Among 12 crystals of space group P6_3mc, we look for an elastic constant C33 of 85.74 GPa, within 9.00 GPa. Calculations with PET-OMat-S in UPET handle one candidate at a time. Previous work has computed the mean nearest-neighbour distance for each candidate. The table collects these values.

| candidate | mean nearest-neighbour distance (Å) |
|---|---|
| AlGaInAs3 | 2.52 |
| Ga5C3N | 1.99 |
| HgS | 2.60 |
| KSnAs | 2.95 |
| HfCrAlC | 2.24 |
| Ga2InAs3 | 2.52 |
| TiNbC2 | 2.10 |
| Si3GeC2 | 1.99 |
| ScTaFe4 | 2.55 |
| ZnS | 2.36 |
| HfTiC2 | 2.05 |
| BaSrMg4 | 3.41 |

For crystals of space group P6_3mc, the mean nearest-neighbour distance and the elastic constant C33 tend to move in opposite directions. Earlier results show that a larger mean nearest-neighbour distance mostly means a lower elastic constant C33. The search follows that hint.

We start with TiNbC2. The calculation gives 309.45 GPa. The result is too high. The next pick is BaSrMg4, with a larger mean nearest-neighbour distance of 3.41 Å. It returns 39.73 GPa. That is too low, so the next candidate should have a smaller mean nearest-neighbour distance. The choice is HgS, whose mean nearest-neighbour distance is 2.60 Å. It gives 82.54 GPa. That result is close enough to the target of 85.74 GPa. The search ends with this crystal.